Picking a candidate from crystals of space group I-4m2 with a given minimum direct gap

Out of 10 crystals of space group I-4m2, the goal is one with a minimum direct gap of 1.59 eV, within 0.10 eV. Candidates are calculated one after another with HSE03 in VASP. Before these calculations, the structures had been relaxed with a different method, PBE. The mean atomic mass is already known for every candidate, as listed below.

| candidate | mean atomic mass (u) |
|---|---|
| In3AsP2 | 80.22 |
| Ga2In3P5 | 63.88 |
| Ga2In3As5 | 85.85 |
| AlIn2P3 | 58.26 |
| Al2TlP3 | 58.54 |
| Ga2TlP3 | 72.79 |
| In2TlP3 | 87.82 |
| Be2HgTe2Se | 92.13 |
| KAlF4 | 23.68 |
| HfSi2SnO8 | 40.11 |

Earlier results for crystals of space group I-4m2 show that those with a higher mean atomic mass mostly have a smaller minimum direct gap. That is a useful guide when choosing the next candidate.

First up is KAlF4, with a minimum direct gap of 8.31 eV. Too high. A higher mean atomic mass should help, so Ga2In3As5 is next, with a mean atomic mass of 85.85 u, and it gives 0.20 eV. Drawing a straight line through the last two points, the target sits near a mean atomic mass of 75.19 u. The closest remaining crystal is Ga2TlP3, at 72.79 u, which gives 0.96 eV. A straight line through the last two results puts the target at a mean atomic mass of about 61.96 u. Of the remaining candidates, Ga2In3P5 comes nearest (63.88 u), and it gives 1.38 eV. A linear estimate from the last two results suggests a mean atomic mass of about 59.42 u. Among those left, Al2TlP3 is closest with 58.54 u. Its result is 1.59 eV. So this crystal is the one, found after five runs.